# Searching films that contain bismuth for a target band gap

There are 9 films that contain bismuth to choose from. We want one with a band gap of 1.062 eV, give or take 0.060 eV. Each candidate is calculated in turn with PBE in VASP.

For each candidate, the mean nearest-neighbour distance comes from earlier calculations. They are listed here.

| candidate | crystal structure | film | mean nearest-neighbour distance (Å) |
|---|---|---|---|
| AlInBi2(11-20) | R-3m | 4.3 Å | 2.8339 |
| Bi4Te3(11-20) | R-3m | 11.1 Å | 3.0278 |
| In2SnBi3(100) | – | 9 Å, In at the surface | 3.1564 |
| Al2GaBiO6(0001) | – | 9 Å, Bi at the surface | 1.9153 |
| AgBiS2(11-20) | R-3m | 8.1 Å | 2.4785 |
| CdSnBiP(11-20) | R3m | 8.9 Å | 2.6210 |
| TlBiS2(11-20) | R-3m | 8.3 Å | 2.7215 |
| Ce2BiO2(101) | I4/mmm | 7.7 Å | 2.4591 |
| ZnBi(010) | Pbca | 8.1 Å | 2.7420 |

Among films that contain bismuth, a larger mean nearest-neighbour distance mostly goes with a smaller band gap, according to earlier results. The search uses this to pick the next candidate.

We start with In2SnBi3(100). The result is 0.000 eV. That falls short. Next is AlInBi2(11-20), whose mean nearest-neighbour distance is smaller at 2.8339 Å. The calculation yields 0.167 eV. To bring the value up, we need a smaller mean nearest-neighbour distance. AgBiS2(11-20) has 2.4785 Å and gives 1.029 eV. So the search has found its crystal. It took three runs.